# Search among crystals of 5 elements for a specified value of the formation energy

Which of 12 crystals of 5 elements has a formation energy of -3.32 eV/atom, to within 0.10 eV/atom, is determined by calculating one candidate after another with PBEsol in Quantum ESPRESSO. Known values of the mean atomic mass are collected for every candidate in the table below.

| candidate | structure | mean atomic mass (u) |
|---|---|---|
| CsBe2BO3F2 | R32 | 27.53 |
| La2B4BrClO8 | P1 | 35.28 |
| BaSrHfTiO6 | Pmmm | 54.73 |
| SrLaTiAlO6 | F-43m | 39.74 |
| Al5Ga2InAs6N2 | Pm | 54.17 |
| Cd2CuAg3Ge2Te8 | C2 | 111.13 |
| Al2Ga2CdHgTe8 | C2 | 109.09 |
| AlGaIn2As3P | Pm | 72.76 |
| LiNbP3HO10 | C2 | 22.11 |
| CsNaYTlCl6 | F-43m | 66.19 |
| BaSrNiMoO6 | F-43m | 47.56 |
| Cs2CdSeSO6 | R-3m | 53.20 |

The choice of the next candidate was guided by earlier results for crystals of 5 elements, according to which the formation energy mostly rises with the mean atomic mass.

Starting with Al2Ga2CdHgTe8, a value of -0.32 eV/atom is obtained. Since the value is too high, the search moves to a lower mean atomic mass. For SrLaTiAlO6, with 39.74 u, -3.33 eV/atom is obtained. This crystal is thus the one sought, and no further candidates were calculated. In total, two runs were made.